Locating the pressure at which SiGe2C (P-6m2) reaches a set density

We want the pressure at which SiGe2C (P-6m2) has a density of 3.735 g/cm³, to within 0.010 g/cm³. The runs use r2SCAN+D3(BJ) in GPAW. The available settings are 0, 0.5, 1 and 1.5 GPa. There are no runs at any other setting.

The first calculation, at 0.5 GPa, yields 3.655 g/cm³. We know that pressure raises the density. With the current value too low, that points to 1 GPa, and the run there gives 3.737 g/cm³. This lies within the tolerance of the target, and the search is done. Interpolated between the runs, the setting for exactly 3.735 g/cm³ is about 0.988 GPa.